The goal is the biaxial strain in its plane that brings the minimum direct gap of WSe2 (single layer) to 1.831 eV, with a tolerance of 0.010 eV. The runs use HSE03 in VASP 6.6.1. All calculations use structures relaxed beforehand with r2SCAN. The search is limited to the settings -0.5, 0, +0.5 and +1 %.

The search begins at +1 %, with a result of 1.701 eV. The opening run at the extreme setting falls short of the target. This leaves settings on one side only, and +0.5 % comes next, with a result of 1.767 eV. A linear estimate from the last two runs puts the target near +0.02 %. We run at 0 %, the closest available setting, and obtain 1.837 eV. This lies within the tolerance of the target, so the search ends here.